We look for the share of Ge replaced by C that brings the mean nearest-neighbour distance of Si7Ge4Sn (Cm) to 2.235 Å within 0.020 Å, calculating with PBEsol in VASP. We can perform runs at 0, 25, 50, 75 and 100 %, but at no other settings.

A first calculation at 0 % returns 2.396 Å. The value obtained at the extreme setting used first is too high. This leaves only the settings on one side to be examined, beginning with 50 %, for which the calculation gives 2.121 Å.

A straight line through the last two runs reaches the target at about 29 %. The nearest available setting is 25 %, which gives 2.239 Å. The deviation from the target is now within the tolerance. The search therefore ends after three runs.